At which biaxial strain in the (0001) plane does the minimum optical phonon frequency of GeO2 (P3_121) come to 137.4 cm⁻¹, to within 1.0 cm⁻¹? We answer this question with r2SCAN+D3(BJ) calculations in the unnamed code. The search is restricted to the settings at which runs can be performed, namely -3, -1.5, 0, +1.5 and +3 %.

The calculation at 0 %, our starting point, gives 124.0 cm⁻¹. The result lies below the target. To learn in which direction to move, we make a second run at +1.5 % and obtain 118.2 cm⁻¹.

From a linear estimate based on the last two runs, the target should be reached at about -3.5 %. The run at -3 %, the nearest possible setting, gives 137.5 cm⁻¹. This lies within the tolerance of the target, and the search ends here after three runs.